The aim is to find the pressure at which Sb2TeS2 (I4/mmm) has a density of 6.25 g/cm³ within 0.03 g/cm³, using PBEsol calculations in GPAW. Runs are available only at 0, 2, 4 and 8 GPa.

The search starts at 8 GPa, where the value is 6.56 g/cm³. The last result is too high. Given that pressure raises the density, the search continues with 4 GPa. The result there is 6.27 g/cm³. This is within the tolerance, and the search ends.